Which of the point defects in crystals that contain tin reaches the wanted change in volume per atom

Which of 11 point defects in crystals that contain tin has a change in volume per atom of −5.62 %, within 0.10 %? The candidates were calculated one at a time with PBE+D3(BJ) in GPAW to answer this.

Previous calculations supply the distance to the site's neighbours for all candidates, listed in the table that follows.

| candidate | crystal structure | defect | mean distance to neighbours (Å) |
|---|---|---|---|
| PtSnSe4 | P-3m1 | 25% P | 2.403 |
| Zr2Sn2SeS7 | P3m1 | 25% Sb | 2.624 |
| ZrHfSnSe6 | P3m1 | Bi-doped, cell of 36 atoms | 3.035 |
| TiSnTeS3 | P3m1 | Sb-doped, cell of 24 atoms | 2.891 |
| SnTeS | P3m1 | 25% Ga | 2.883 |
| TiSn3Se4S4 | P3m1 | Sb-doped, cell of 36 atoms | 2.717 |
| Sn2Se3S | P3m1 | P-doped, cell of 24 atoms | 2.642 |
| ZrSn3Se4S4 | P3m1 | Sb-doped, cell of 36 atoms | 2.921 |
| Sn4Se3S5 | P3m1 | 11.1% Br | 2.890 |
| TaSnSe4 | P-3m1 | 25% Nb | 2.626 |
| GeSn3Se8 | P-3m1 | Ga-doped, cell of 36 atoms | 2.618 |

Among point defects in crystals that contain tin, a larger distance to the site's neighbours has mostly gone along with a larger change in volume per atom in earlier results, which served as a guide in this search.

The first calculation, for TaSnSe4 with 25% Nb, gives a change in volume per atom of 0.14 %. To bring the value down, the search moves to a smaller distance to the site's neighbours and takes PtSnSe4 with 25% P (2.403 Å), which gives −5.63 %. That matches −5.62 % within the tolerance, so this crystal is the one being looked for.